Locating the share of Cd replaced by Hg at which CdCN2 (R-3m) reaches the wanted lattice parameter c

We look for the share of Cd replaced by Hg that gives CdCN2 (R-3m) a lattice parameter c of 5.2747 Å, to within 0.0008 Å, using HSE06 in VASP. The only settings we can calculate are 0, 33.3, 66.7 and 100 %.

At 0 % the calculation returns 5.2658 Å.

The value from the first run, at an end of the range, is too low. The search therefore continues on the remaining side with 33.3 %, and the result is 5.2742 Å.

This meets the target of 5.2747 Å, so no further runs are needed.